## Screening palladium-doped crystals for a target maximum gap near the Fermi level

Goal: among 13 palladium-doped crystals, find one with a maximum gap near the Fermi level of 1.344 eV within 0.100 eV. The maximum gap near the Fermi level is computed with HSE06 in the unnamed code for one candidate after another. For each candidate, the change in volume per atom is known from earlier calculations:

| candidate | crystal structure | defect | change in volume (%) |
|---|---|---|---|
| AlCuO2 | P6_3/mmc | Pd-doped, cell of 32 atoms | 0.61 |
| HfSiO4 | I4_1/amd | Pd-doped, cell of 48 atoms | 1.88 |
| Si2N2O | Cmc2_1 | Pd-doped, cell of 60 atoms | 0.67 |
| CuPN2 | I-42d | Pd-doped, cell of 64 atoms | 0.76 |
| BaNiO3 | P6_3mc | Pd-doped, cell of 30 atoms | 2.26 |
| ZnTe | wurtzite | Pd-doped, cell of 36 atoms | −0.41 |
| Ta2O5 | Cmmm | Pd-doped, cell of 28 atoms | −0.73 |
| Hf3N4 | I-43d | Pd-doped, cell of 28 atoms | 0.48 |
| MgO | rock salt | Pd-doped, cell of 54 atoms | 1.10 |
| Si3N4 | P6_3/m | Pd-doped, cell of 42 atoms | 1.51 |
| PtS | P4_2/mmc | Pd-doped, cell of 32 atoms | 0.07 |
| Bi2SeO2 | I4/mmm | Pd-doped, cell of 25 atoms | 4.54 |
| CdSiP2 | I-42d | Pd-doped, cell of 40 atoms | −1.54 |

For palladium-doped crystals, earlier results link a larger change in volume per atom to a larger maximum gap near the Fermi level in most cases. That guided which candidate I took.

For Pd-doped BaNiO3, the first candidate, I get 3.324 eV. Above the target, so next comes Pd-doped ZnTe, whose change in volume per atom is smaller at −0.41 %. It gives 1.602 eV. From the last two runs, a straight line reaches the target at a change in volume per atom of about −0.81 %. I took Pd-doped Ta2O5 (−0.73 %), the nearest one left, and got 1.354 eV. This is the crystal I was looking for, so the search ends here.